### Finding the biaxial strain in the (001) plane that gives KNbO3 (cubic perovskite) its target band gap

Task for KNbO3 (cubic perovskite): tune the biaxial strain in the (001) plane until the band gap hits 2.485 eV, within 0.009 eV. All runs use G0W0@PBEsol in VASP. We take structures that were relaxed beforehand with PBEsol, not with the method of these calculations. The only settings we can calculate are 0, +0.75, +1.5 and +2.25 %.

First run at 0 %: 2.598 eV. The value from the first run, at an end of the range, is too high. The search therefore continues on the remaining side with +1.5 %, and the result is 2.480 eV.

This meets the target of 2.485 eV, so no further runs are needed. For exactly 2.485 eV, interpolation between runs suggests about +1.436 %.